Which of 12 crystals of four elements has a formation energy of -1.10 eV/atom, within 0.08 eV/atom? To answer this, the formation energy of one candidate after another is calculated with PBE in Quantum ESPRESSO 7.5. The mean nearest-neighbour distance of each candidate is already known from earlier calculations and is listed in the table below.

```
candidate,mean nearest-neighbour distance (Å)
Ba2ScVN4 (P4mm),2.16
BaZnCd2O4 (P4/mmm),2.32
Sr2HfRuO6 (P4/mmm),2.17
Ta2NbMoC4 (R3m),2.22
MgZn2HgSe4 (Pmm2),2.53
TaV2MoO6 (R3),2.00
BeCdSeS (P3m1),2.31
Sc2GaInN4 (P-42m),2.05
Ca2TiNbO6 (P4/mmm),2.11
MgZn3SnO6 (R3m),2.02
Na2BiSbO4 (P1),2.14
YSc3In4O12 (R3),2.11
```

In earlier results for crystals of four elements, candidates with a larger mean nearest-neighbour distance have mostly had a higher formation energy. This is used here to narrow the choice. For Na2BiSbO4, the first candidate, the result is -1.41 eV/atom. The value is below the target. The next candidate therefore has a larger mean nearest-neighbour distance: Sr2HfRuO6, at 2.17 Å, gives -2.55 eV/atom. Against the rule of thumb, Sr2HfRuO6 gave a value further from the target. The mean nearest-neighbour distance alone does not decide the outcome, and the search goes on. Since the last result is too low, MgZn2HgSe4 is chosen next for its larger mean nearest-neighbour distance of 2.53 Å. The calculation gives -0.70 eV/atom. The result lies above the target, so the next choice is BaZnCd2O4, with a smaller mean nearest-neighbour distance of 2.32 Å. This gives -1.05 eV/atom. This crystal is therefore the one that was looked for, and the search ends here.